The search varies the pressure until the volume per atom of AlB5PN5 (P3m1) matches 9.37 Å³ within 0.08 Å³, using PBE+D3(BJ) in VASP 6.6.1. Runs are possible at 0, 2, 4, 6 and 8 GPa only.

The first run, at 0 GPa, gives 9.92 Å³. The current value is too high. It is known that pressure lowers the volume per atom. This points the search to 4 GPa, and the run there gives 9.08 Å³. The last two runs, joined by a straight line, point to about 2.6 GPa. The search takes 2 GPa, the nearest available, and obtains 9.40 Å³. The run at 2 GPa meets the target of 9.37 Å³ with 9.40 Å³, after three runs in all.